In this exercise I search 15 crystals of space group P3m1 for an elastic constant C44 of 42.10 GPa, within 3.00 GPa, calculating one candidate at a time with PBE in VASP. Before starting, I list the volume per atom of the candidates, which earlier calculations have already provided.

| candidate | volume per atom (Å³) |
|---|---|
| MgZn2HgO4 | 13.6 |
| ZnCdO2 | 14.6 |
| Be3HgS4 | 17.0 |
| Mg2PI | 25.6 |
| MnZnSO | 16.8 |
| Al2AsN | 16.3 |
| HfMoC | 14.2 |
| In2SbP | 31.3 |
| MgZn2Hg3S6 | 24.0 |
| Zn3CdTe4 | 31.1 |
| AlGaB2N4 | 8.6 |
| LuYO3 | 13.2 |
| Al2GaSb2As | 27.9 |
| CsAu3PCl | 32.8 |
| Si5Pb | 23.3 |

To pick candidates, I rely on what earlier results show for crystals of space group P3m1: those with a larger volume per atom mostly have a lower elastic constant C44. I start with Zn3CdTe4. The calculation gives 15.84 GPa. The result is below the target. I therefore choose MgZn2Hg3S6, with a smaller volume per atom of 24.0 Å³, and get 17.43 GPa. I need a higher value, so I go to a crystal with a smaller volume per atom. For Be3HgS4, with 17.0 Å³, I get 37.76 GPa. By a straight line through the two latest results, the target should lie at a volume per atom near 15.5 Å³. The remaining crystal closest to this is Al2AsN (16.3 Å³). Its result is 43.88 GPa. This is the crystal I was after, which ends the search.